CF4 (C2/c): finding the pressure that gives a chosen band gap

We seek the pressure at which the band gap of CF4 (C2/c) comes to 9.958 eV, within 0.020 eV. Each run is a calculation with r2SCAN-L in VASP 6.6.1. The calculations start from structures relaxed with another method, HSE06+D3. Only the settings 0, 0.5, 1 and 1.5 GPa can be computed.

Starting at 0 GPa, we obtain 9.732 eV. With the first run at the edge of the range and its value too low, one side of the range is closed. The next run is at 0.5 GPa. Its value is 9.840 eV. By a linear estimate, the target lies at about 1.05 GPa. The closest setting we can use is 1 GPa, which gives 9.914 eV. A straight line through the last two runs reaches the target at about 1.30 GPa. The nearest available setting is 1.5 GPa, and it gives 9.990 eV. The search ends without a setting that meets the tolerance. The target of 9.958 eV is bracketed by the results for 1 GPa and 1.5 GPa, which are neighbours. Of these, 1.5 GPa comes closest, with 9.990 eV. Between the two results, a straight line meets the target near 1.29 GPa.

The complete sequence of runs is given in the table that follows. Each row corresponds to one run, in chronological order.

```json
[
  {"pressure (GPa)": 0, "band gap (eV)": 9.732},
  {"pressure (GPa)": 0.5, "band gap (eV)": 9.840},
  {"pressure (GPa)": 1, "band gap (eV)": 9.914},
  {"pressure (GPa)": 1.5, "band gap (eV)": 9.990}
]
```